**How to set the biaxial strain in the (001) plane so that FeNi (P4/mmm) reaches a chosen density**

We want the biaxial strain in the (001) plane at which FeNi (P4/mmm) has a density of 8.407 g/cm³, give or take 0.005 g/cm³. The runs below use EAM in LAMMPS 22 Jul 2025. You can't pick an arbitrary value here. Runs are possible only at -1, -0.5, 0, +0.5 and +1 %.

The run at +1 % is the starting point, and it yields 8.350 g/cm³. At this point the result is too low. The physics helps here: stretching a crystal usually lowers its density. So +0.5 % is the sensible next step, and it returns 8.368 g/cm³.

From the last two results, a straight line hits the target at roughly −0.58 %. The nearest setting, −0.5 %, gives 8.417 g/cm³. Since −0.5 % and +0.5 % bracket the target, I tried 0 %, which lies between them. That gives 8.391 g/cm³. No setting hits the target. The neighbouring settings −0.5 % and 0 % give results on either side of 8.407 g/cm³, but neither is within the tolerance. The closer one is −0.5 %, with 8.417 g/cm³. A straight line between the two results reaches 8.407 g/cm³ at about −0.31 %.

To keep things easy to follow, all runs are collected below in the order they were done.

| strain (%) | density (g/cm³) |
|---|---|
| 1 | 8.350 |
| 0.5 | 8.368 |
| −0.5 | 8.417 |
| 0 | 8.391 |